The question is which of 15 crystals of four elements has a band gap of 5.098 eV to within 0.100 eV. The band gap is obtained candidate by candidate from G0W0@PBE calculations in VASP. The calculations use crystal structures that had already been relaxed with another method, PBEsol. Each candidate's mean atomic mass is known already. These values are listed below.

| candidate | structure | mean atomic mass (u) |
|---|---|---|
| KLaTi2O6 | Pmm2 | 37.0 |
| Al2GaAsP2 | P3m1 | 43.4 |
| Ga4SbAs2P | P-42m | 72.7 |
| Al4Ga2As5P | Cm | 54.4 |
| YScAl2O6 | I-42m | 28.4 |
| ZrGe2SnO6 | R3m | 45.1 |
| MgTiBi2O6 | R-3 | 58.6 |
| V2Co2SiGe | P-4m2 | 53.4 |
| TiGeSn2O8 | P-1 | 40.5 |
| Ba2AlSbO6 | Fm-3m | 51.9 |
| SrLiGaP2 | I-4m2 | 45.2 |
| ZrHf2TiSe8 | I-42m | 94.0 |
| K2TaNbO6 | P4mm | 44.8 |
| Sc2AlInN4 | Pmmm | 36.0 |
| Ti2GeSnO8 | P-1 | 34.6 |

Earlier results for crystals of four elements show that those with a higher mean atomic mass mostly have a smaller band gap, and we use this to guide the choice of the next candidate.

For the first candidate, Sc2AlInN4, the calculation gives 1.910 eV. That is too low, so the next candidate should have a lower mean atomic mass: YScAl2O6, with 28.4 u, which gives 5.099 eV. We have therefore found the crystal in question and can stop here.